In this example we search among 12 films with (010) faces. The goal is an ionisation energy of 7.647 eV, within 0.100 eV. We run r2SCAN calculations in the unnamed plane-wave code, one candidate after another. The crystal structures were relaxed before these calculations. This was done with another method, PBEsol. Here is a table of the band gap for all candidates. The values come from earlier calculations.

| candidate | crystal structure | film | band gap (eV) |
|---|---|---|---|
| In4Te3O3(010) | Cm | 4.2 Å | 1.841 |
| SrTaNO2(010) | Pmc2_1 | 23.0 Å | 1.791 |
| SnO2(010) | Pbca | 14.5 Å | 1.996 |
| Na2CeYSe4(010) | C2/m | 4.2 Å | 0.931 |
| HfTiO4(010) | Pc | 14.8 Å | 3.369 |
| SiO2(010) | Pna2_1 | 7.0 Å | 4.238 |
| GeTe2O6(010) | P2_1/c | 6.9 Å | 3.045 |
| ScGe2SbTe5(010) | Cm | 11.9 Å | 0.902 |
| RbCuBr3(010) | Pbcn | 6.1 Å | 0.593 |
| Na2Ag3Cl5(010) | C2/m | 5.9 Å | 2.572 |
| SbPO4(010) | P2_1/m | 14.6 Å | 4.164 |
| AlBP2(010) | Cm | 6.6 Å | 1.072 |

Here is a useful pattern from earlier results. Among films with (010) faces, the ionisation energy is mostly higher when the band gap is larger. This guides the search.

The first candidate is In4Te3O3(010). Its ionisation energy comes out as 5.856 eV.

The value lies below the target. The next candidate should have a larger band gap. HfTiO4(010) has 3.369 eV, and it gives 7.645 eV.

This is the crystal we were looking for. The search stops here.